### Search among crystals that contain indium for a crystal with a given longitudinal speed of sound

Among 13 crystals that contain indium, a crystal with a longitudinal speed of sound of 3.34 km/s, within 0.20 km/s, was sought. Candidates were calculated one after another using PBEsol in VASP.

Values of volume per atom for each candidate, taken from earlier calculations, were as follows.

| candidate | volume per atom (Å³) |
|---|---|
| Ga3InP4 (P-43m) | 21.347 |
| AlIn3As4 (P-4m2) | 26.767 |
| YAl2InN4 (I-4) | 13.176 |
| AlIn4As3P2 (C2) | 25.852 |
| InCd2AuSe4 (I-42m) | 27.693 |
| ZnIn2Se4 (P-42m) | 26.556 |
| AlIn3As4 (Pmm2) | 26.763 |
| GaInCu2Se4 (I-4) | 22.809 |
| ScAlIn2N4 (Cmmm) | 11.267 |
| Sc2AlInN4 (R3m) | 10.833 |
| In2AsP (P3m1) | 26.773 |
| InP (zinc blende) | 25.402 |
| Y3Al2InN6 (P31m) | 14.788 |

In earlier results for crystals that contain indium, a lower longitudinal speed of sound was mostly found where the volume per atom was larger. This trend guided the search.

1. For the first candidate, Y3Al2InN6, the calculated longitudinal speed of sound was 6.28 km/s.
2. The result was above the target, so the next candidate had a larger volume per atom. This was In2AsP (26.773 Å³), which gave 4.34 km/s.
3. Being too high, the value called for a crystal with a larger volume per atom. InCd2AuSe4, at 27.693 Å³, was chosen and gave 3.38 km/s.

This crystal was accepted as the one sought, which ended the search.